At which strain along [11-20] under uniaxial stress does YHSe (P-6m2) reach a band gap of 1.43 eV, within 0.01 eV? We determine this by revPBE calculations with FLEUR MaX-R8.1. The calculations used structures that had first been relaxed with PBEsol. No settings other than 0, +0.8, +1.6 and +2.4 % can be used for a run.

At 0 %, the first calculation gives 1.56 eV. Because the opening run was made at an extreme setting and already gave a value that is too high, the search can only move in one direction. We continue with +0.8 %, which yields 1.51 eV. Drawing a straight line through the last two results, we expect the target near +2.08 %. The closest setting we can use is +2.4 %. It gives 1.43 eV. The result is within the tolerance, which completes the search. In total we made three runs.